Among 14 crystals of space group Fddd that contain oxygen, we search for one whose minimum direct gap is 4.83 eV within 0.20 eV. The candidates are calculated one by one with PBE, using VASP 6.6.1. We start from the known mean atomic mass of each candidate, listed here.

| candidate | mean atomic mass (u) |
|---|---|
| CaMn2O4 | 30.56 |
| InHO | 43.94 |
| MgMn2O4 | 28.31 |
| SiO2 | 20.03 |
| Cr2SiO4 | 28.01 |
| SrMn2O4 | 37.36 |
| Ag2SO4 | 44.54 |
| Mn2HgO4 | 53.49 |
| Na2TeO4 | 33.94 |
| Na2SO4 | 20.29 |
| Na2SeO4 | 26.99 |
| Mn2CdO4 | 40.90 |
| Na2PtO3 | 48.18 |
| LiAuO | 73.30 |

In crystals of space group Fddd that contain oxygen, as earlier results show, the minimum direct gap mostly decreases as the mean atomic mass becomes higher. This served as our guide in the search.

1. First we calculate SiO2 and obtain 5.59 eV.
2. Too high, so we move to a higher mean atomic mass. The candidate Na2SeO4 has 26.99 u and gives 3.37 eV.
3. The next candidate is chosen with a straight line through the last two results, which meets the target at a mean atomic mass of about 22.41 u. This is closest to Na2SO4 (20.29 u), which gives 4.97 eV.

This is the crystal we were looking for, so the search ends here.